Target: a volume per atom of 12.732 Å³ for K2TaNbO6 (Pm), within 0.010 Å³. The setting varied is biaxial strain in the (001) plane, and each run uses PBEsol in the unnamed plane-wave code. Runs can be performed only at -2.25, -1.5, -0.75 and 0 %.

The first run, at -2.25 %, gives 12.514 Å³. With the result too low and given that stretching a crystal usually gives it more volume, the search moves to -0.75 %: 12.647 Å³. Drawing a straight line through the last two results gives about +0.21 %, so the next run is at 0 %, the nearest setting. It gives 12.735 Å³. That meets the target of 12.732 Å³ within the tolerance, and the search stops after three runs.